A crystal with a degree of spin polarisation near the Fermi level of 87.31 %, within 3.00 %, was searched for among 11 crystals that contain lead. To this end, the degree of spin polarisation near the Fermi level was computed with VASP, using r2SCAN, for one candidate at a time. All calculations were performed on geometries previously relaxed with PBEsol.

For each candidate, the mean atomic mass is already known and is given in the table below.

```
candidate    structure  mean atomic mass (u)
V2SnPbO6         Fm-3m                  52.4
YRu3Pb2         P6/mmm                 134.4
Fe3Co3Pb2C2      P-4m2                  78.3
ZrTi2PbO6        I-42m                  49.0
V2SnPbH2          Pmm2                  71.6
Gd2Pd2Pb        P4/mbm                 146.9
VPb2BiO6        P4/mmm                  77.0
FeGePb            Ima2                 111.9
LaRu3Pb2        P6/mmm                 142.8
FeSnPb            Ima2                 127.3
ZrRuSnPbO6        Imm2                  61.4
```

For crystals that contain lead, earlier results indicate that the degree of spin polarisation near the Fermi level is mostly lower when the mean atomic mass is higher. This relation was applied in selecting the candidates. The first candidate was FeSnPb, for which a degree of spin polarisation near the Fermi level of 18.27 % was obtained. This result is too low, so a crystal with a lower mean atomic mass was chosen next: ZrTi2PbO6, whose mean atomic mass is 49.0 u. It gave 87.36 %. Since this result lies within the tolerance, the search was concluded with this crystal.